# Finding a crystal with a set defect formation energy among lithium vacancies

Among 9 lithium vacancies, one with a defect formation energy of 1.860 eV is sought. The tolerance is 0.200 eV. Calculations use PBEsol in VASP and cover one candidate per run. Input data: the outward shift of the neighbours of each candidate, from earlier calculations.

```
candidate   crystal structure                                                                 defect  mean outward shift of neighbours (Å)
Li14P2N6O3                P-3                             Li vacancy (9-fold site), cell of 24 atoms                                 −0.07
LiAlO2                   R-3m                                           Li vacancy, cell of 27 atoms                                  0.05
Li2Si                    R-3m                            Li vacancy (13-fold site), cell of 23 atoms                                 −0.04
NaLiY2Se4                C2/m                                           Li vacancy, cell of 31 atoms                                  0.04
LiInO2               I4_1/amd  Li vacancy, +1.2% biaxial strain in the (001) plane, cell of 31 atoms                                  0.12
LiMgN                    Pnma                                           Li vacancy, cell of 23 atoms                                 −0.08
NaLiNb2O6                  R3                                           Li vacancy, cell of 39 atoms                                  0.12
Li3Al2GaO6               C2/m                             Li vacancy (site 1 of 2), cell of 35 atoms                                  0.05
Li                        bcc                                           Li vacancy, cell of 53 atoms                                 −0.20
```

For lithium vacancies, earlier results link the outward shift of the neighbours to the defect formation energy. A larger outward shift of the neighbours mostly means a higher defect formation energy. Candidates are chosen accordingly. The search starts with the Li vacancy in Li. The calculated defect formation energy is 0.575 eV. The value lies below the target. So the next candidate should have a larger outward shift of the neighbours. The Li vacancy in LiMgN is chosen, at −0.08 Å. Its result is 1.951 eV. This crystal is the one sought. The search ends after two runs.